# Locating the share of Pd replaced by Rh that sets the lattice parameter c of Pd8Mo (I4/mmm)

We searched for the share of Pd replaced by Rh at which the lattice parameter c of Pd8Mo (I4/mmm) equals 3.855 Å to within 0.003 Å. All runs used MACE-MPA-0 as implemented in MACE. The calculations are limited to 0, 12.5, 62.5, 87.5 and 100 %.

We started at 87.5 % and obtained 3.863 Å. Since one run alone gives no direction and the value was too high, a second run followed at 12.5 %. It yielded 3.915 Å. From the last two runs, a linear estimate puts the target at about 99 %. The run at the nearest setting, 100 %, yielded 3.856 Å. This meets the tolerance. In total, the search required three runs.